# Searching crystals that contain aluminium for a target formation energy

Which of these 9 crystals that contain aluminium has a formation energy of -0.44 eV/atom, within 0.10 eV/atom? The formation energy is calculated for one candidate at a time with WC in Quantum ESPRESSO. Here is the volume per atom of each candidate, from earlier calculations.

| candidate | structure | volume per atom (Å³) |
|---|---|---|
| Al2CuRh | Heusler | 13.121 |
| Al3Cu | P4/mmm | 14.698 |
| ScAlInN3 | P3m1 | 10.725 |
| ZrAl3 | Cu3Au type | 16.897 |
| NbAlO4 | P-4m2 | 9.739 |
| Al3Rh | Cu3Au type | 14.220 |
| AlInCu2O4 | P-3m1 | 11.729 |
| La2AlInO6 | R-3 | 12.356 |
| AlGa2SbAs2 | P3m1 | 24.834 |

The choice is guided by earlier results for crystals that contain aluminium. There, crystals with a larger volume per atom mostly had a higher formation energy.

The first candidate is NbAlO4. Its formation energy comes out at -2.71 eV/atom. That is below the target. A crystal with a larger volume per atom should help, so Al3Cu (14.698 Å³) is next, giving -0.11 eV/atom. Drawing a straight line through the last two results, the target should lie near a volume per atom of 14.069 Å³. The closest remaining candidate is Al3Rh (14.220 Å³), which gave -0.49 eV/atom. That fits the target of -0.44 eV/atom. The crystal is found after three runs.